I wanted to find, among 13 point defects in crystals that contain nitrogen, one with a substitution energy of 3.619 eV give or take 0.300 eV. Each candidate was calculated in turn with PBEsol in the unnamed code. From earlier calculations I already had the change in volume per atom of each candidate:

| candidate | crystal structure | defect | change in volume (%) |
|---|---|---|---|
| VMoN2 | P-6m2 | Sb-doped, cell of 36 atoms | 3.43 |
| Zr3SiGe2N8 | Imm2 | In-doped, cell of 28 atoms | 0.70 |
| ZrHfN2 | P-6m2 | Mo-doped, cell of 36 atoms | −1.05 |
| Zr4HfN4 | I4/m | Ta-doped, cell of 36 atoms | −0.70 |
| Hf2TiN3 | P2_1/m | O-doped, cell of 24 atoms | 0.13 |
| HfN | NiAs type | O-doped, cell of 48 atoms | 0.04 |
| MoN | P6_3/mmc | Zn-doped, cell of 32 atoms | 0.13 |
| Hf3TiN4 | C2/m | B-doped, cell of 48 atoms | 0.76 |
| TiN | rock salt | La-doped, cell of 54 atoms | 3.31 |
| NbN | NiAs type | Se-doped, cell of 36 atoms | 3.77 |
| AlN | wurtzite | Se-doped, cell of 48 atoms | 3.92 |
| ZrN | rock salt | Sb-doped, cell of 32 atoms | 1.39 |
| Ta2CN | Cmc2_1 | B-doped, cell of 32 atoms | 1.15 |

In earlier results for point defects in crystals that contain nitrogen, the ones with a larger change in volume per atom mostly had a higher substitution energy, which is what I used here.

1. The first run, on O-doped HfN, gives −1.346 eV.
2. That is too low. The next candidate has a larger change in volume per atom. It is La-doped TiN, at 3.31 %, and it gives 4.676 eV.
3. Since the value is too high, the next choice is Sb-doped ZrN, whose change in volume per atom is smaller at 1.39 %. The result is 6.813 eV.
4. That result for Sb-doped ZrN goes against the trend, so the change in volume per atom alone doesn't decide it. I continued from this point. With the value too high, the next candidate is O-doped Hf2TiN3, with a smaller change in volume per atom (0.13 %). It yields −1.070 eV.
5. The straight line through the last two points hits the target around a change in volume per atom of 0.88 %. B-doped Hf3TiN4 is closest among the rest, with 0.76 %, and gives 2.387 eV.
6. Fitting a straight line to the last two results, the target should be at a change in volume per atom of roughly 0.98 %. The closest remaining candidate is B-doped Ta2CN (1.15 %), which gives 3.670 eV.

This is the one, and the search ends here.